This study addressed the biaxial strain in the (10-10) plane required for a volume per atom of 12.81 Å³ in Y2ScInO6 (R3), within 0.02 Å³. The volume per atom was calculated with PBEsol using VASP 6.6.1. Only the settings -3, -2, -1 and 0 % were available for the calculations.

A first calculation was performed at 0 % and yielded 13.09 Å³. The result was too high, so the next setting was taken on the side indicated by the relation that stretching a crystal usually gives it more volume. -2 % was then calculated, giving 12.81 Å³. This value fell within the tolerance, so the search was concluded after two runs.